**Screening point defects in crystals that contain aluminium for a given maximum gap near the Fermi level**

The aim is to find, among 11 point defects in crystals that contain aluminium, one with a maximum gap near the Fermi level of 0.62 eV, within 0.09 eV. Candidates are calculated one after the other with PBEsol in VASP. Known values of the distance to the site's neighbours, from previous calculations, for all candidates:

| candidate | crystal structure | defect | mean distance to neighbours (Å) |
|---|---|---|---|
| GaAlN2 | Pmn2_1 | Si-doped, cell of 32 atoms | 1.7844 |
| YScAl4N6 | Cm | C-doped, cell of 36 atoms | 2.0258 |
| Al2Ga3As2P3 | R3m | Si-doped, cell of 30 atoms | 2.3748 |
| AlGa5N6 | P31m | 16.7% C | 1.9606 |
| AlAgS2 | I-42d | Cu-doped, cell of 32 atoms | 2.3346 |
| AlBAs2 | I2_12_12_1 | Se-doped, cell of 32 atoms | 2.2436 |
| AlInAsP | Pmm2 | Sn-doped, cell of 32 atoms | 2.6408 |
| Ga3AlN4 | P3m1 | 16.7% Sn | 2.1387 |
| AlN | rock salt | In-doped, cell of 54 atoms | 2.1496 |
| GaAl3N4 | Pm-3m | Sn-doped, cell of 32 atoms | 2.1362 |
| Al2SbAs | R3m | Si-doped, cell of 28 atoms | 2.5297 |

The choice of the next candidate follows a trend from earlier results for point defects in crystals that contain aluminium: where the distance to the site's neighbours is larger, the maximum gap near the Fermi level is mostly smaller. The search starts with Ga3AlN4 with 16.7% Sn, which gives 1.68 eV. The value is too high. The candidate Si-doped Al2Ga3As2P3 has a larger distance to the site's neighbours, 2.3748 Å, and its result is 1.25 eV. Too high. A crystal with a larger distance to the site's neighbours is chosen, Si-doped Al2SbAs (2.5297 Å), and gives 0.56 eV. The crystal meets the criterion, so no further candidate is needed. Total: three runs.